For Fe3Si (Fm-3m), we want to find the pressure at which the net spin moment per atom comes to 1.56 μB, within 0.01 μB. We answer this with calculations using r2SCAN in GPAW. We cannot choose any setting we like here. The only ones we can run are 0, 5, 10 and 20 GPa.

We begin at 0 GPa. This first run gives 1.67 μB. A value that is too high at an extreme setting narrows the search a good deal: only the settings on one side are left. Following this, we move on to 10 GPa. The calculation gives 1.56 μB. We have reached 1.56 μB within the tolerance, and the search ends here.